A series of PBEsol calculations with VASP was used to identify the biaxial strain in the (0001) plane at which the density of Al3Ga2Sb4P (R3m) comes to 4.45 g/cm³, within 0.01 g/cm³. Calculations are available only at the following settings: -1, 0, +1 and +2 %.

We began at 0 %, which yields 4.52 g/cm³. Because stretching a crystal usually lowers its density, a value that is too high indicates on which side the target lies. The next run was therefore made at +2 % and yielded 4.39 g/cm³.

A linear estimate from the last two results places the target near +1.1 %. At the closest available setting, +1 %, we obtain 4.46 g/cm³. With the target of 4.45 g/cm³ reproduced within the tolerance, the search is complete.